At what pressure does the lattice parameter a of TaC (rock salt) reach 4.406 Å, within 0.002 Å? Calculations with LDA in VASP answer the question. The calculations could be run only at 0, 2.5, 5 and 7.5 GPa.

The search begins at 0 GPa, which gives 4.425 Å. The value stands too high at this point. Because pressure usually shortens the lattice parameters, the right move is clear. The search goes to 5 GPa. There it finds 4.405 Å. That is within the tolerance, so the search ends here.